The task is to find, among 11 crystals that contain gallium, one with a volume per atom of 12.65 Å³ to within 0.60 Å³. I run CHGNet 0.3.0 in the chgnet package for one candidate after another. For every candidate, the mean atomic mass is known in advance and given below.

```
candidate   structure  mean atomic mass (u)
LiGa2Ni       Heusler                    51
Ga2CuAgSe4        I-4                    78
GaAlP2          P-4m2                    40
ZnAlGaS4          I-4                    41
GaFe3        P6_3/mmc                    59
GaInAs2         P-4m2                    84
AlGa4As4P          Cm                    64
MgGa2O4        spinel                    33
ZnAlGaO4          R3m                    32
Ga5Sb3As2         R3m                    86
LiGa2Rh       Heusler                    62
```

In earlier results for crystals that contain gallium, the volume per atom was mostly larger when the mean atomic mass was higher. This guides the search.

The search begins with LiGa2Rh. Its volume per atom is 14.23 Å³. Too high, so I move to a lower mean atomic mass and pick GaFe3 (59 u). The result is 12.08 Å³. The result lies within the tolerance, so this crystal is the one sought.